One candidate at a time, calculations with PBEsol in VASP determine the minimum optical phonon frequency until one of 9 crystals with the hcp structure gives 76.72 cm⁻¹ within 9.00 cm⁻¹. For each candidate, the bulk modulus is already known from earlier calculations:

| candidate | bulk modulus (GPa) |
|---|---|
| Hf | 115.23 |
| Ba | 8.51 |
| Fe | 324.12 |
| Lu | 50.97 |
| Be | 124.15 |
| Rb | 2.97 |
| K | 3.75 |
| Ni | 226.79 |
| Sc | 57.51 |

The search relies on a trend from earlier results for crystals with the hcp structure: where the bulk modulus is higher, the minimum optical phonon frequency is mostly higher as well.

The search starts with Rb, whose minimum optical phonon frequency comes out at 18.41 cm⁻¹. The value is too low, so Lu, with a higher bulk modulus of 50.97 GPa, comes next and gives 72.94 cm⁻¹. With this match, the search concludes after two runs.